# Control of lattice parameter a in LaAlO3 (R-3c) by pressure

The aim is to find the pressure at which LaAlO3 (R-3c) has a lattice parameter a of 5.391 Å, within 0.005 Å. The lattice parameter a is calculated with MACE-MPA-0 in MACE. The available settings are limited to 0, 3, 6 and 12 GPa.

A first calculation at 0 GPa gives 5.417 Å. Given that pressure usually shortens the lattice parameters and that the present value is too high, the next run uses 6 GPa. Its result is 5.362 Å. Drawing a straight line through the last two results gives about 2.8 GPa for the target. We use 3 GPa, the nearest available setting, and obtain 5.389 Å. The target value 5.391 Å is reached within the tolerance, which ends the search.